### Identification of a crystal with a given volume per atom from among crystals that contain zinc

From 10 crystals that contain zinc, a crystal is to be identified whose volume per atom is 23.44 Å³, within 0.20 Å³. The volume per atom is obtained one candidate at a time from Stillinger-Weber calculations in LAMMPS.

The candidates are listed below together with their known mean atomic mass.

| candidate | mean atomic mass (u) |
|---|---|
| Zn3CdSe2S2 (Fmm2) | 66.33 |
| ZnHg3Te4 (Amm2) | 147.19 |
| Zn3Hg3Te2Se3S (P31m) | 110.17 |
| Zn3CdSeS3 (Amm2) | 60.46 |
| ZnCd3S4 (P-43m) | 66.36 |
| Zn3CdSe4 (P3m1) | 78.05 |
| Zn6Te5Se (P3m1) | 92.44 |
| Zn3CdSe2S2 (P3m1) | 66.33 |
| ZnCdHgSe3 (C222) | 102.55 |
| CdZnS2 (Pm) | 60.48 |

Earlier results for crystals that contain zinc show that those with a higher mean atomic mass mostly have a larger volume per atom. This guides the choice of candidates. The search begins with Zn3CdSe2S2 (P3m1). Its volume per atom is calculated to be 22.49 Å³. As the value falls short of the target, the next candidate should have a higher mean atomic mass. This is Zn3CdSe4, at 78.05 u, which gives 23.92 Å³. The last two results suggest, by a linear estimate, a mean atomic mass of about 74.12 u. ZnCd3S4 is closest among those left, at 66.36 u. It yields 23.54 Å³. This crystal therefore satisfies the condition, and the search ends after three runs.